In search of the right biaxial strain in the (111) plane: the in-plane stress of Hf3N4 (I-43d)

At which biaxial strain in the (111) plane does the in-plane stress of Hf3N4 (I-43d) reach 2.405 GPa, within 0.600 GPa? Calculations with PET-MAD-S 1.6 in UPET are used to answer this question. Within this study, a crystal can be computed at -2, -1, +1 and +2 % only.

An initial run is made at −2 %, and it gives −8.105 GPa.
It is well established that more stretching needs more tensile stress. As the current result was too low, the setting +1 % was the sensible next choice, and it returned 2.558 GPa.
The value is acceptably close to 2.405 GPa, and no further runs are required.
An interpolation between the calculated points places the exact value of 2.405 GPa near +0.96 %.